### Screening crystals that contain niobium by effective electron mass

Which of 10 crystals that contain niobium reaches an effective electron mass of 1.5 mₑ, within 0.1 mₑ? We answer this with PBEsol in GPAW, calculating one candidate at a time. A prior relaxation with PBE provides the crystal structures for these calculations. Each candidate already has a band gap from earlier calculations. The table collects these values.

| candidate | band gap (eV) |
|---|---|
| LiNbS3 (R3c) | 0.79 |
| Li2NbPS6 (R3) | 0.87 |
| Li2TaNbO6 (R-3) | 2.73 |
| CsLiNb2O6 (R3m) | 2.92 |
| NbAlSi2O8 (I-4m2) | 3.03 |
| Li2TaNbS6 (R3) | 0.73 |
| TaNbAg2O6 (R3) | 1.93 |
| NaLiNbSbS6 (R3) | 0.53 |
| KNaNbSbO6 (F-43m) | 2.23 |
| BaNb2Bi2O11 (R-3m) | 0.71 |

For crystals that contain niobium, earlier results link a larger band gap to a larger effective electron mass in most cases, and the choice of the next candidate follows this trend.

For NaLiNbSbS6, the first candidate, the calculation yields 0.3 mₑ.

Since the value is too low, we move to a larger band gap and calculate NbAlSi2O8 (3.03 eV), which yields 1.5 mₑ.

NbAlSi2O8 meets the target with 1.5 mₑ, after two runs.